The task is to find the biaxial strain in the (0001) plane at which the strain normal to the plane of Cd4TeSeS2 (R3m) reaches 1.6 %, within 0.2 %, using PET-OMat-S calculations in UPET 0.3.1. Only the settings -2, -1, +1 and +2 % were available for the runs.

At −1 %, the first run yields 0.8 %. With the value too low, the choice of the next setting follows from the fact that a crystal that is stretched in a plane usually gets thinner across it. It is −2 %, with a result of 1.6 %. That result lies close enough to 1.6 %, so no further run is needed.